### Selection among films with (11-20) faces by ionisation energy

Among 12 films with (11-20) faces, a crystal is sought whose ionisation energy is 5.489 eV ± 0.060 eV. Candidates are calculated one by one with MS2 in GPAW 26.7.0. Before the calculations reported here, each structure was relaxed using PBEsol.

The table lists the band gap of each candidate as obtained in earlier calculations.

| candidate | crystal structure | film | band gap (eV) |
|---|---|---|---|
| Al2GaP3(11-20) | P3m1 | 7.7 Å | 1.6 |
| SiGe(11-20) | R-3m | 7.9 Å, H-capped | 1.6 |
| Si4GeC(11-20) | P3m1 | 3.6 Å | 0.7 |
| GaAlAs2(11-20) | R3m | 4.0 Å | 1.9 |
| TlBiTe2(11-20) | R-3m | 9.0 Å | 0.6 |
| GaP(11-20) | wurtzite | 7.7 Å | 2.0 |
| Li2BrCl(11-20) | P3m1 | 16.0 Å | 6.0 |
| Ga2PN(11-20) | R3m | 7.0 Å | 1.3 |
| In3SbAs2(11-20) | P3m1 | 6.6 Å | 0.3 |
| CdHgTeSe(11-20) | R3m | 6.7 Å | 1.1 |
| CdZnS2(11-20) | P3m1 | 7.9 Å | 2.5 |
| SiGe3(11-20) | P3m1 | 5.9 Å, H-capped | 2.4 |

Rule from earlier results, limited to films with (11-20) faces: a larger band gap mostly goes with a higher ionisation energy. This rule guides the choice.

The first run, on TlBiTe2(11-20), yields 4.520 eV. Too low. Next: CdZnS2(11-20), with a larger band gap (2.5 eV). Result: 6.297 eV. The result exceeds the target. The next candidate has a smaller band gap: CdHgTeSe(11-20) (1.1 eV), giving 5.351 eV. From a straight line through the two latest results, the band gap sought is about 1.3 eV, so Ga2PN(11-20), whose band gap of 1.3 eV is nearest among those remaining, is calculated next. It gives 5.510 eV. With this result the crystal matches the target of 5.489 eV within the tolerance, and the search stops.